We search 15 crystals of space group R3m for a maximum zone-centre phonon frequency without LO shift of 188 cm⁻¹. The tolerance is 20 cm⁻¹. Candidates are calculated one after the other with SevenNet-l3i5 in SevenNet 0.13.0.

The bulk modulus of the candidates, from earlier calculations, is listed below.

```
candidate    bulk modulus (GPa)
ZrHfPb2O6                   119
InTlSeS                      43
AlInSbN                      63
Al3InSb3As                   47
Mg3Al2O6                    155
TiWCN                       329
TaNb3Co8                    226
Ga5BiSb4                     24
GaHgSbS                      35
MgRuN2                      141
Zn4HgTe2Se3                  47
Al2Cu2Pt                    149
CoCuSi2As2                  133
In5BiSb4                     39
Mg3GaInO6                   128
```

The choice follows a trend from earlier results for crystals of space group R3m: where the bulk modulus is higher, the maximum zone-centre phonon frequency without LO shift is mostly higher. The first candidate is GaHgSbS. Its maximum zone-centre phonon frequency without LO shift comes out at 274 cm⁻¹. This is too high, so a crystal with a lower bulk modulus is next: Ga5BiSb4, with 24 GPa. It gives 178 cm⁻¹. With 178 cm⁻¹, Ga5BiSb4 meets the target.